Target: a volume per atom of 25.11 Å³ (tolerance 0.03 Å³) for NiAuSn8 (C222), adjusted through the strain along [001] under uniaxial stress. Method: PBE, the unnamed code. Within this data set, the setting takes the values 0, +1.5, +3 and +4.5 % only.

At +4.5 %, the first calculation yields 25.54 Å³. The result is too high. The side of the next step is fixed by the fact that stretching a crystal usually gives it more volume, and the run at +1.5 % gave 25.11 Å³. This meets the target within the tolerance, so the search terminates.